## Finding the pressure that gives ZrPCl (P-4m2) a wanted lattice parameter c

The question is which pressure gives ZrPCl (P-4m2) a lattice parameter c of 6.309 Å, to within 0.003 Å, and it is answered by PBEsol calculations in GPAW. Here the available settings are 0, 0.5, 1 and 2 GPa, and results exist for no others.

The first run, at 0 GPa, gives 6.339 Å.

The result up to now is too high. It is known that pressure usually shortens the lattice parameters, so the setting should be changed in that sense, and we therefore try 0.5 GPa, obtaining 6.323 Å.

On a straight line through the last two points, the target lies at about 0.94 GPa. The closest setting we can use is 1 GPa, and there the result is 6.308 Å.

That is close enough to the target, and the search is complete after three runs.